I wanted to find out which of 13 films that contain palladium had a maximum atomic spin moment of 2.02 μB, within 0.10 μB. The candidates were calculated one at a time with PBEsol in Quantum ESPRESSO. From earlier calculations, the density of states near the Fermi level of every candidate was already known. These values are listed below.

| candidate | crystal structure | film | DOS within 0.2 eV of the Fermi level (states/eV per atom) |
|---|---|---|---|
| NiPd3(001) | C2/c | 6.6 Å | 1.767 |
| NiPd(001) | C2/m | 8.6 Å | 1.498 |
| CrPdSbAs(10-10) | – | 7 Å, As at the surface | 0.557 |
| SrFePdGe2(100) | I-4m2 | 4.2 Å | 0.841 |
| FeNiPd(010) | Imm2 | 8.8 Å | 1.050 |
| Mn3AuPd2(010) | Cmmm | 18.1 Å | 0.661 |
| Mn2Ni3Pd(100) | – | 8 Å, Mn at the surface | 0.876 |
| Mn5Pd3Pt2Ge5(10-10) | – | 10 Å, Pt at the surface | 0.489 |
| Ni3Pd2(100) | C2/m | 7.3 Å | 1.687 |
| CrPdSb2(10-10) | P-3m1 | 14.1 Å | 0.568 |
| CoNiPdPt(110) | P4mm | 5.6 Å | 1.437 |
| FeCo3Pd2(11-20) | – | 8 Å, Fe at the surface | 1.106 |
| Co3PdPt2O6(010) | C2/m | 12.7 Å | 0.376 |

Among films that contain palladium, a higher density of states near the Fermi level had mostly come with a smaller maximum atomic spin moment in earlier results, so this trend was followed when picking candidates.

The first candidate was Mn5Pd3Pt2Ge5(10-10), with a calculated maximum atomic spin moment of 3.58 μB.

This was too high, so a crystal with a higher density of states near the Fermi level was chosen next: FeCo3Pd2(11-20), whose density of states near the Fermi level was 1.106 states/eV per atom. It gave 3.03 μB.

Because the result was too high, the search turned to a higher density of states near the Fermi level. NiPd(001), with a density of states near the Fermi level of 1.498 states/eV per atom, gave 0.87 μB.

From a straight line through the last two results, the target corresponded to a density of states near the Fermi level of about 1.289 states/eV per atom. Among the candidates left, CoNiPdPt(110) was nearest at 1.437 states/eV per atom. Its result was 2.14 μB.

After four runs, the search ended without a match. Based on the results so far and the rule that guided the search, the wanted crystal should have had a density of states near the Fermi level between 1.437 states/eV per atom and 1.498 states/eV per atom, but none of the untried candidates fell in that range. The closest result was that of CoNiPdPt(110), at 2.14 μB.